The aim is to identify, among 10 point defects in crystals that contain magnesium, one with a maximum gap near the Fermi level of 2.80 eV within 0.04 eV, and to this end the candidates are calculated one at a time with PBE in SIESTA.

As a starting point, the table below collects the distance to the site's neighbours of each candidate, as obtained in earlier calculations.

| candidate | crystal structure | defect | mean distance to neighbours (Å) |
|---|---|---|---|
| NaLaMg4Bi4 | P2/m | 6.25% Te | 3.20 |
| Mg4SiGeO8 | P3m1 | Sb-doped, cell of 28 atoms | 2.38 |
| Mg2PBr | Cm | 11.1% Se, −3% biaxial strain in the (11-20) plane | 2.62 |
| MgZn4Se2S3 | R3m | 11.1% Cl | 2.67 |
| SrMg2Bi2 | P-3m1 | 16.7% Sn | 2.92 |
| MgZn3O4 | P3m1 | 8.33% In | 2.13 |
| MgCd4Se4S | Imm2 | 12.5% As | 2.65 |
| Mg2SiSnN4 | I-4 | 25% S | 2.33 |
| MgO | wurtzite | Ga-doped, cell of 36 atoms | 1.96 |
| BaMg2Bi2 | P-3m1 | 8.33% Sn | 2.93 |

Among point defects in crystals that contain magnesium, a larger distance to the site's neighbours has mostly gone together with a smaller maximum gap near the Fermi level in earlier results, which provides a guide for the search. The first crystal calculated is NaLaMg4Bi4 with 6.25% Te, which gives 0.55 eV. The result is too low, so a candidate with a smaller distance to the site's neighbours is needed, and Ga-doped MgO, at 1.96 Å, gives 2.83 eV. This time the result, 2.83 eV for Ga-doped MgO, meets the target, and two runs were needed in all.